### The volume per atom of BaCaZrHfO6 (I-4) as a function of biaxial strain in the (100) plane

At which biaxial strain in the (100) plane does BaCaZrHfO6 (I-4) have a volume per atom of 13.50 Å³, within 0.02 Å³? Calculations with PBEsol in VASP provide the answer. We cannot choose the setting freely, because runs are possible only at -1, -0.5, 0, +0.5 and +1 %.

We start at 0 % and obtain 13.59 Å³.

As stretching a crystal usually gives it more volume, and the present value is too high, the search moves towards -0.5 %. With this setting we obtain 13.51 Å³.

The result therefore meets the target of 13.50 Å³ within the tolerance, and we end the search.